# A target density of states near the Fermi level among films that contain thorium

Here the question is which of 13 films that contain thorium has a density of states near the Fermi level of 0.57 states/eV per atom, within 0.03 states/eV per atom. To answer it, I calculate the density of states near the Fermi level with PBEsol in the unnamed plane-wave code, one crystal at a time. From earlier calculations I already know the mean nearest-neighbour distance of each candidate:

| candidate | crystal structure | film | mean nearest-neighbour distance (Å) |
|---|---|---|---|
| ThRh2(10-10) | P6_3/mmc | 16.2 Å | 2.6931 |
| Th8La2Al5(101) | – | 11 Å, La at the surface | 3.0325 |
| Th3Y(111) | Cu3Au type | 8.6 Å | 3.4256 |
| ThGaRh(10-10) | P-62m | 18.4 Å | 2.7315 |
| ThAlRh(10-10) | P-62m | 18.4 Å | 2.7351 |
| Th3LaZn2(110) | Fmm2 | 9.7 Å | 2.9561 |
| ThCu2(10-11) | P6/mmm | 10.1 Å | 2.6137 |
| Th4AlGa(101) | – | 9 Å, Ga at the surface | 3.0086 |
| ThAl2(11-20) | P6/mmm | 11.0 Å | 2.7879 |
| ThSb2(100) | P4/nmm | 6.5 Å | 3.0888 |
| ThGaSi(100) | I-4m2 | 6.2 Å | 2.6443 |
| Th2Ag(101) | I4/mcm | 9.1 Å | 3.0380 |
| ThCuAgGe2(100) | – | 8 Å, Ag at the surface | 2.5845 |

I choose the next candidate using a trend from earlier results: in films that contain thorium, a larger mean nearest-neighbour distance mostly comes with a higher density of states near the Fermi level.

I begin the search with ThAl2(11-20) and obtain a density of states near the Fermi level of 0.63 states/eV per atom.

The result lies above the target. Next I take ThAlRh(10-10), with a smaller mean nearest-neighbour distance of 2.7351 Å, and obtain 0.70 states/eV per atom.

I expected ThAlRh(10-10) to come closer, but its result moved away from the target. The mean nearest-neighbour distance is clearly not all that counts, so I continue. To bring the value down, I go to a crystal with a smaller mean nearest-neighbour distance: ThGaSi(100) (2.6443 Å). It gives 0.63 states/eV per atom.

Since the value is too high, I choose a crystal with a smaller mean nearest-neighbour distance, namely ThCu2(10-11) at 2.6137 Å. Its result is 0.83 states/eV per atom.

For ThCu2(10-11) the result went against the rule of thumb and away from the target. This tells me that more than the mean nearest-neighbour distance matters, and I go on with the search. To bring the value down, I go to a crystal with a smaller mean nearest-neighbour distance: ThCuAgGe2(100) (2.5845 Å). It gives 0.56 states/eV per atom.

So this is the crystal the search was after, and I stop here.